At which thickness of a film with (11-20) faces does the mean nearest-neighbour distance of TiS (WC type) come to 2.4444 Å, within 0.0010 Å? This question is addressed by PET-OMat-S calculations performed with UPET 0.3.1. Runs are available exclusively at 6.4, 8.1, 9.7 and 11.3 Å, and no intermediate settings were examined.

At 9.7 Å, the first run returns 2.4395 Å.

The value is too low. Since one run alone does not show which way to proceed, a further run is made at 11.3 Å, which yields 2.4448 Å.

This value meets the target within the tolerance, and no further calculations are required.